### Adjustment of the biaxial strain in the (100) plane to reach a chosen band gap for ScPb2SbO6 (P4/mmm)

The aim here is to find the biaxial strain in the (100) plane at which ScPb2SbO6 (P4/mmm) has a band gap of 2.058 eV, within 0.010 eV, using PBE calculations in SIESTA 5.4.2. The geometries used here were obtained from an earlier relaxation with r2SCAN. Only the settings 0, +1.2, +2.4 and +3.6 % are available for runs in this workflow.

The search begins with a run at 0 %. The result is 2.244 eV. The first run used a setting at the end of the available range, and its result was too high. Only settings on one side therefore remain, and the next to try is +2.4 %, which gives 2.059 eV. With 2.059 eV at +2.4 %, the target of 2.058 eV is met and the search stops after two runs.